### Finding a crystal with a wanted volume per atom among crystals that contain cadmium

Among 13 crystals that contain cadmium, one with a volume per atom of 11.51 Å³, within 0.90 Å³, is sought. Candidates are calculated one at a time with PET-OMAD-S in UPET 0.3.1. The mean atomic mass of each candidate is already known:

| candidate | structure | mean atomic mass (u) |
|---|---|---|
| Cd4HgS5 | P6_3mc | 81.1 |
| CdSnPbS3 | I4mm | 89.1 |
| Cd3SnS4 | Pm-3m | 73.0 |
| Zn5CdTe6 | P3m1 | 100.4 |
| MgHf2CdO6 | Pmn2_1 | 59.0 |
| MgCd2Te3 | P3m1 | 105.3 |
| CdPbTeS | R3m | 119.8 |
| CsCdSb | P4/nmm | 122.4 |
| Zn4CdSe5 | I-4m2 | 76.9 |
| Zn5CdTe2Se3S | Cm | 80.3 |
| Zn7CdTeSe3S4 | Pm | 66.4 |
| Cd2CuO3 | Immm | 56.1 |
| MgCdAsCl | P3m1 | 61.8 |

Earlier results for crystals that contain cadmium show that those with a higher mean atomic mass mostly have a larger volume per atom, and this guides the choice.

Calculated first, Zn5CdTe6 gives a volume per atom of 29.02 Å³.

That is too high, so a crystal with a lower mean atomic mass comes next: Cd2CuO3, with 56.1 u. It gives 11.96 Å³.

This crystal is the one that was looked for, so the search ends here.